The workflow varies the biaxial strain in the (001) plane for GaIn3SbAs3 (Pm). It stops when the calculated volume per atom is within 0.040 Å³ of 27.933 Å³. All runs use WC in GPAW 26.7.0. Only the settings -2.25, -1.5, -0.75 and 0 % are available for runs.

A first calculation is made at 0 %. It returns 28.210 Å³. The current value is too high. It is known that stretching a crystal usually gives it more volume. The search therefore moves to −0.75 %, which gives 27.949 Å³. The target of 27.933 Å³ is reached within the tolerance. The search stops after two runs.